### Search over share of C replaced by B for a target distance to the site's neighbours in K2CO3 (C2/c)

This section follows a search for the share of C replaced by B that brings the distance to the site's neighbours of K2CO3 (C2/c) to 1.2920 Å, with a tolerance of 0.0030 Å, based on r2SCAN runs in the unnamed code. Runs are available at 0, 8.33, 12.5 and 25 % and at no other settings, which means the setting in question can only be one of these.

The first run, at 8.33 %, gives 1.3579 Å. Being too high, this value calls for a second run to settle the direction, made at 12.5 % and giving 1.3580 Å.

That step led in the wrong direction, and a run on the opposite side, at 0 %, yields 1.2917 Å. This satisfies the tolerance, and the search is complete.